I sought, among 8 crystals that contain silicon, a crystal with a degree of spin polarisation near the Fermi level of 64.20 % within 2.00 %. The degree of spin polarisation near the Fermi level was computed with rSCAN in VASP 6.6.1, one candidate at a time. I did not relax the structures with the method used for the properties but beforehand, with PBEsol.

For each candidate the mean atomic mass is already known. It is listed in the following table.

| candidate | mean atomic mass (u) |
|---|---|
| MnNi2Si (Heusler) | 50 |
| Ni2ReSi (Heusler) | 83 |
| CoSi (CsCl type) | 44 |
| VNi2Pd3SiGe2 (Pm) | 73 |
| NbFeCoSi (F-43m) | 59 |
| CoNiSi (half-Heusler) | 49 |
| Ti3Co3SiGe2 (P-62m) | 55 |
| Nb3Co3SiGe2 (P-62m) | 70 |

For crystals that contain silicon, previous results indicate that the degree of spin polarisation near the Fermi level is mostly lower when the mean atomic mass is higher. This tells me which candidate to take next.

The first candidate is VNi2Pd3SiGe2, with a degree of spin polarisation near the Fermi level of 6.02 %.

This is too low, so I turned to a crystal with a lower mean atomic mass: CoNiSi, whose mean atomic mass is 49 u. It gives 65.02 %.

This is the crystal I was looking for, so the search ends here, after two runs.